**Determination of the biaxial strain in the (0001) plane at which TaVSe4 (P-6m2) attains a specified in-plane stress**

The aim is an in-plane stress of −3.204 GPa (tolerance 0.300 GPa) for TaVSe4 (P-6m2), to be reached by adjusting the biaxial strain in the (0001) plane. All runs are carried out with VASP 6.6.1 at the PBE+D3(BJ) level. Calculations are available only at the settings -1.6, -0.8, +0.8 and +1.6 %.

At +1.6 %, a value of 3.038 GPa is obtained.

A value that is too high has been obtained up to this point. Given that more stretching needs more tensile stress, the next run is made at −0.8 %. The result is −1.643 GPa.

On a straight line through the last two results the target lies near −1.60 %. This is approximated by −1.6 %, which gives −3.367 GPa.

The tolerance is met, and no further runs are needed. In all, three runs were made.